# Searching crystals of four elements for a wanted minimum direct gap

Among 10 crystals of four elements, which one reaches a minimum direct gap of 4.0 eV, to within 0.2 eV? Candidates are calculated one by one with HSE06 in VASP. These calculations start from structures relaxed earlier with PBEsol.

The candidates and their known mean atomic masses are:

```
candidate     structure  mean atomic mass (u)
YSc2InN4          I-4m2                  43.7
Zn2Pb2TeSe3          Pm                 113.7
AlAgSeS              Cc                  61.5
BaTiFe2O6            R3                  39.3
LaLuAl2O6           R32                  46.4
KCuH2O2              C2                  22.8
Ba3Ta4Pb3S16       C2/m                  87.3
Rb4HfPtBr12       P-3m1                  93.0
YSc3B4O12           R32                  23.0
Ba2TaAlO6         Fm-3m                  57.9
```

Among crystals of four elements, the mean atomic mass and the minimum direct gap have mostly moved in opposite directions in earlier results: where the mean atomic mass is higher, the minimum direct gap is usually smaller. The search uses this as a guide.

1. The calculation for YSc3B4O12, the first candidate, gives 6.9 eV.
2. Above target. The next choice is AlAgSeS, with a higher mean atomic mass of 61.5 u, giving 2.6 eV.
3. A straight line through the last two results puts the target at a mean atomic mass of about 49.0 u. Of those left, LaLuAl2O6 comes nearest (46.4 u). It gives 6.7 eV.
4. The last two results, on a straight line, call for a mean atomic mass near 56.3 u. Ba2TaAlO6 comes closest with 57.9 u and gives 5.2 eV.

Summary after four runs: the search found no crystal. With 4.0 eV as the target, the search rule and the results in hand place the wanted mean atomic mass between 57.9 u and 61.5 u, and no remaining candidate has a value there. The closest result was 5.2 eV, for Ba2TaAlO6.